At which biaxial strain in the (10-10) plane does the strain normal to the plane of Mg2SiO4 (P-3m1) reach 1.584 %, within 0.300 %? Rigid-ion Morse calculations in LAMMPS are used to find out. Runs are available only at -3, -1.5, +1.5 and +3 %.

At -3 %, the starting point, the result is 3.760 %. The result so far is too high. Since a crystal that is stretched in a plane usually gets thinner across it, the next run uses +1.5 %, which gives -1.336 %. The last two results, joined by a straight line, point to about -1.1 %. We run the nearest available setting, -1.5 %, and obtain 1.672 %. The value falls inside the tolerance, and the search ends here.